The aim is to find, among 10 crystals of space group C2/m, one with a mean nearest-neighbour distance of 2.6008 Å to within 0.0100 Å. Each candidate was calculated in turn with PBEsol in SIESTA. Each candidate's mean atomic mass, already known, is given below.

```
candidate  mean atomic mass (u)
NiCu                         61
Ti4CN3                       31
W3MoSi8                      73
Nb2W2Mo                     130
Na2GePbS4                    57
MoAs2                        82
Ni3Te4                       98
Au3Hg2                      198
W3Mo2                       149
RuSe4                        83
```

Earlier results for crystals of space group C2/m suggest that the mean nearest-neighbour distance is mostly larger where the mean atomic mass is higher, and the search uses this as a guide. The first candidate is Au3Hg2, with a mean nearest-neighbour distance of 2.8748 Å. Too high. A lower mean atomic mass should help, so Nb2W2Mo (130 u) comes next, giving 2.7163 Å. A linear estimate from the last two points suggests a mean atomic mass near 80 u. The closest remaining candidate is MoAs2, at 82 u, giving 2.5561 Å. Linearly, the target should lie at a mean atomic mass of about 95 u. The nearest remaining crystal is Ni3Te4 (98 u), which gives 2.6012 Å. This is the crystal sought, so the search ends here.